The task for Li3In2 (R-3m) is to find the biaxial strain in the (0001) plane that brings its mean nearest-neighbour distance to 2.8343 Å, within 0.0008 Å, using PET-OMat-S calculations in UPET 0.3.1. Only -1, -0.5, 0, +0.5 and +1 % are available as settings for the runs.

Starting point 0 % yields 2.8399 Å.

Current result is too high, and stretching a crystal usually moves its atoms apart. That points to -1 %, which comes out at 2.8285 Å.

Drawing a straight line through the two latest results puts the target at about -0.49 %, so -0.5 % is used as the nearest available setting. Result: 2.8344 Å.

Close enough to 2.8343 Å. Done after three runs.